A crystal with an electron affinity of 3.760 eV, within 0.070 eV, is sought among 11 films with (010) faces. One candidate at a time is calculated with PBE+D3(BJ) in CP2K. Structure relaxation had been done separately with PBE.

We list the band gap of the candidates in the table below. The values are taken from earlier calculations.

```
candidate	crystal structure	film	band gap (eV)
Mg2ZnO3(010)	C2/m	13.6 Å	1.53
Al3Ga2Sb5(010)	Cm	4.4 Å	1.26
Mg3Zn2O5(010)	Immm	6.4 Å	2.31
SiO2(010)	Cc	4.4 Å	5.28
GaIn2AsP2(010)	Imm2	6.2 Å	0.38
Al2Ga2InAs5(010)	Cm	8.2 Å	1.16
Ga3AlAs4(010)	Cm	4.1 Å	1.87
La4S5O(010)	Cm	4.3 Å	2.35
CdHg4TeSe4(010)	Imm2	6.7 Å	0.64
Ga2InSb3(010)	Imm2	20.2 Å	0.25
Ga2In3As5(010)	Cm	4.2 Å	1.53
```

For films with (010) faces, earlier results link the band gap to the electron affinity. Those with a larger band gap mostly have a smaller electron affinity. The search makes use of this trend.

1. The first calculation, for Mg3Zn2O5(010), gives 2.865 eV.
2. This result is too low, so the next candidate should have a smaller band gap. It is Ga2InSb3(010), with a band gap of 0.25 eV, and gives 4.189 eV.
3. A straight line through the last two results puts the target at a band gap of about 0.92 eV. Of the remaining candidates, Al2Ga2InAs5(010) comes nearest, with 1.16 eV. It gives 3.939 eV.
4. A linear estimate gives a band gap of about 1.81 eV. Among the remaining candidates, Ga3AlAs4(010) comes closest at 1.87 eV. It gives 3.728 eV.

This crystal meets the target within the tolerance. The search is complete.